Ti2SiGe (Pmmm): adjusting the biaxial strain in the (001) plane to reach a set volume per atom

Using VASP 6.6.1 and PBEsol, we search for the biaxial strain in the (001) plane at which Ti2SiGe (Pmmm) reaches a volume per atom of 14.76 Å³ within 0.02 Å³. Calculations are available only at the following settings: -1.5, -0.75, 0, +0.75 and +1.5 %.

To start, we try -1.5 %, which gives 14.68 Å³. Recall that stretching a crystal usually gives it more volume. The value so far being too low, the next run takes 0 %, and the result is 14.85 Å³.

The linear estimate from the last two runs is about -0.79 %. Taking the nearest setting, -0.75 %, we find 14.76 Å³. Since this result is within the tolerance of the target, no further run is needed.